This search finds the share of Al replaced by B for which InAlN2 (P3m1) reaches a volume per atom of 12.938 Å³, with a tolerance of 0.100 Å³. Runs use PET-OMAD-S in UPET 0.3.1. The answer must come from runs at 0, 33.3, 66.7 and 100 %, since these are the only settings that can be computed.

The first run, at 66.7 %, gives 11.153 Å³.

This is too low, and one run does not show which direction raises it. A second run at 100 % gives 10.464 Å³.

The step moved away from the target, so 0 % is tried instead: 12.919 Å³.

With this result inside the tolerance, the search ends. It took three runs.